The question is which biaxial strain in its plane brings the ionisation energy of Bi4Te3Se3 (single layer) to 5.93 eV, within 0.01 eV. Calculations with HSE06@PBE in GPAW 26.7.0 answer it. Structure relaxation used a different method: PBE. The available settings are 0, +0.75, +1.5 and +2.25 %. No others can be run.

Run one is at +1.5 %. It gives 6.00 eV.

The value is too high, and one run gives no direction. So the next run is at 0 %. It gives 5.93 eV.

This is within the tolerance. The search ends.